How we picked a crystal by its maximum atomic spin moment from crystals that contain nickel

The search ran over 10 crystals that contain nickel, looking for a maximum atomic spin moment of 2.460 μB within 0.090 μB. Candidates were calculated one after another with PBE in the unnamed code. The geometries came from an earlier relaxation with PBEsol. Earlier calculations had already given us the density of states near the Fermi level of all the candidates. They are listed here.

```
candidate    structure  DOS within 0.2 eV of the Fermi level (states/eV per atom)
FeCo3Ni3Pt        Pmm2                                                       0.99
MnFeNi6          Fm-3m                                                       0.75
Fe4CoNi2Pt      P4/mmm                                                       0.90
Mn3Ni2PtSb3       P3m1                                                       0.25
MnGaNi2        Heusler                                                       0.68
CoNi2PtRu4      P4/mmm                                                       1.33
Ni3Pd             Cmmm                                                       1.59
Fe5Ni2            C2/m                                                       1.02
CoNi2PtMo4      P4/mmm                                                       0.75
CoNi2Cu4Pt      P4/mmm                                                       1.16
```

The choice was guided by earlier results for crystals that contain nickel, where those with a higher density of states near the Fermi level mostly had a smaller maximum atomic spin moment.

We started with MnFeNi6, which gave 3.108 μB. The value was too high. Next came FeCo3Ni3Pt, a crystal with a higher density of states near the Fermi level (0.99 states/eV per atom), and it gave 2.552 μB. Going by a straight line through the two latest results, we wanted a density of states near the Fermi level near 1.03 states/eV per atom. That pointed to Fe5Ni2, with 1.02 states/eV per atom, which gave 2.399 μB. We stopped at Fe5Ni2, with 2.399 μB, close enough to 2.460 μB and reached after three runs.